To find a crystal with a maximum zone-centre phonon frequency without LO shift of 1461.3 cm⁻¹, within 50.0 cm⁻¹, among 10 crystals of space group I-4, the candidates are calculated successively with PET-MAD-S 1.6 in UPET. Each candidate is listed below with its mean atomic mass, which does not need to be calculated.

| candidate | mean atomic mass (u) |
|---|---|
| Cu2HgSiSe4 | 83.96 |
| YGaAg2H8 | 31.87 |
| GaIn4As5 | 90.36 |
| Cu2HgSnSe4 | 95.28 |
| Ga5Sb4N | 84.97 |
| TiSi5N8 | 21.45 |
| Hf5SiN8 | 73.76 |
| ZrSi4C5 | 26.36 |
| LiZnPSe4 | 59.88 |
| YInAg2H8 | 35.63 |

For crystals of space group I-4, earlier results suggest that a higher mean atomic mass usually accompanies a lower maximum zone-centre phonon frequency without LO shift, and the candidates are chosen with this in mind.

The first calculation, for Hf5SiN8, gives a maximum zone-centre phonon frequency without LO shift of 806.5 cm⁻¹. Since the value falls short of the target, the next candidate should have a lower mean atomic mass. The choice falls on YInAg2H8 (35.63 u), which gives 1444.2 cm⁻¹. This crystal is therefore the one sought, and the search ends.